We look for the biaxial strain in the (001) plane that brings the volume per atom of Ti2N (rutile) to 12.39 Å³, within 0.02 Å³, calculating each setting with PBE in SIESTA 5.4.2. The settings available for the runs are -1, -0.5, 0, +0.5 and +1 %, and no others.

At 0 %, the first result is 12.49 Å³. The value so far is too high. Since stretching a crystal usually gives it more volume, we move to −1 %, which gives 12.30 Å³. The linear estimate from the last two runs puts the target near −0.53 %. We run at −0.5 %, the closest setting available, and get 12.40 Å³. The result matches the target within the tolerance, so we stop here.